At which pressure does the volume per atom of Sr2TiSnO6 (P4/mmm) come to 12.196 Å³, within 0.050 Å³? We answer this with rigid-ion Morse calculations in LAMMPS 22 Jul 2025. The settings we can compute are limited to 0, 4, 8 and 16 GPa.

To begin with, we calculate at 16 GPa and get 11.755 Å³.

With the value too low at this point, the physics helps: pressure lowers the volume per atom. Following that, the next setting is 4 GPa, which gave 12.457 Å³.

A linear estimate based on the last two runs gives about 8.5 GPa. The closest available choice is 8 GPa, which yields 12.198 Å³.

With that, the result is within the tolerance and the search is done.

For reference, here are all the runs described above, in the order we made them.

```json
[
  {"pressure (GPa)": 16, "volume per atom (Å³)": 11.755},
  {"pressure (GPa)": 4, "volume per atom (Å³)": 12.457},
  {"pressure (GPa)": 8, "volume per atom (Å³)": 12.198}
]
```